The target is a volume per atom of 23.677 Å³ for YSe (rock salt), with a tolerance of 0.050 Å³. The setting varied is pressure, and each point is calculated with PW91 in Quantum ESPRESSO. No settings other than 0, 1, 2, 3 and 4 GPa can be run.

The search begins at 0 GPa, with a result of 23.957 Å³. Because pressure lowers the volume per atom, a value that is too high points to 1 GPa as the next setting. That run gives 23.666 Å³. The tolerance is met, and the search concludes. The interpolated setting for exactly 23.677 Å³ is about 0.96 GPa.